Finding the biaxial strain in the (0001) plane that gives Mn3Co4 (R-3m) a target density of states near the Fermi level

The target here is a density of states near the Fermi level of 1.532 states/eV per atom for Mn3Co4 (R-3m), accepted within 0.010 states/eV per atom. Runs at different values of the biaxial strain in the (0001) plane are calculated with LDA in the unnamed plane-wave code until one meets it. Runs are available only at the following settings: -3, -2, -1 and 0 %.

A first run is made at −3 %. It gives 1.417 states/eV per atom. The first run used the setting at one end of the available range, and its result was too low. Only settings on one side of it remain, so the next run uses −2 %, which gives 1.460 states/eV per atom. The last two results define a straight line that reaches the target at about −0.3 %. Since the closest setting available is 0 %, the next run uses it and gives 1.557 states/eV per atom. The target falls between the results for −2 % and 0 %, so a setting between them is chosen next: −1 %, which gives 1.506 states/eV per atom. Since −1 % and 0 % are neighbours among the available settings and their results bracket 1.532 states/eV per atom without either being within the tolerance, no setting satisfies the search. The best available is 0 %, at 1.557 states/eV per atom. Linear interpolation gives about −0.5 % for the target.